# Strain along [001] under uniaxial stress as a means to set the minimum direct gap of PtS (P4_2/mmc)

This section finds the strain along [001] under uniaxial stress at which PtS (P4_2/mmc) has a minimum direct gap of 1.32 eV, within 0.02 eV. The runs use GLLB-SC in GPAW 26.7.0. All structures had first been relaxed with r2SCAN. The calculations cover only the settings -1.5, 0, +1.5 and +3 %.

The search starts at +1.5 %. This gives 1.05 eV. The value is too low. The direction is not yet known. A second run at +3 % gives 0.90 eV. By a linear estimate from the last two runs, the target lies at about -1.2 %. The next run is at -1.5 %, the closest setting. It gives 1.32 eV. That is within the tolerance, so no further run is needed.

For reference, the runs are listed below in the order in which they were made.

\begin{tabular}{lr}
\hline
strain (\%) & minimum direct gap (eV) \\
\hline
1.5 & 1.05 \\
3 & 0.90 \\
-1.5 & 1.32 \\
\hline
\end{tabular}